This section determines the share of Si replaced by Ge at which CoNi2Si6 (Immm) has a density of states near the Fermi level of 0.254 states/eV per atom, within 0.010 states/eV per atom, using PBE in CP2K 2026.2. Runs are restricted to 0, 33.3, 50, 83.3 and 100 %, and no intermediate settings can be computed.

A first run at 83.3 % results in 0.366 states/eV per atom. This is above the target, and one run does not show which way to go, so a second run is made at 50 %. It gives 0.286 states/eV per atom. From a linear estimate through the last two runs, the target lies at about 37 %. The closest setting, 33.3 %, gives 0.256 states/eV per atom. That is close enough to 0.254 states/eV per atom, so the search stops after three runs.